Setting the mean nearest-neighbour distance of Be (hcp) by varying the strain along [0001] under uniaxial stress

The strain along [0001] under uniaxial stress at which the mean nearest-neighbour distance of Be (hcp) reaches 2.2048 Å, within 0.0030 Å, is sought by calculations with MACE-MPA-0 in MACE. No settings other than -2.4, -1.2, 0, +1.2 and +2.4 % were considered in the runs.

At 0 %, the first run yields 2.1949 Å. It is known that stretching a crystal usually moves its atoms apart. As the current value is too low, +2.4 % is run next and gives 2.2257 Å. Linear estimation from the last two results gives about +0.8 %. At +1.2 %, the nearest setting available, 2.2102 Å is obtained. No available setting gives a value within the tolerance. The target of 2.2048 Å lies between the results for 0 % and +1.2 %, which are neighbours. Of these, +1.2 % is closer, at 2.2102 Å, and a linear estimate places the target at about +0.8 %.